Determination of the biaxial strain in the (001) plane at which Mg5CdO6 (C2/m) attains a target mean nearest-neighbour distance

The question addressed here was at which biaxial strain in the (001) plane the mean nearest-neighbour distance of Mg5CdO6 (C2/m) would equal 2.129 Å to within 0.001 Å. It was answered with PBEsol calculations in VASP 6.6.1. The grid of settings comprised -0.75, 0, +0.75 and +1.5 % only.

The first run, at 0 %, gave 2.111 Å. The value obtained so far was too low. Since stretching a crystal usually moves its atoms apart, the next run used +0.75 %, which gave 2.119 Å. From the last two points, a linear estimate put the target at roughly +1.69 %. The closest setting, +1.5 %, was used next and gave 2.128 Å. With this result inside the tolerance, the search ended.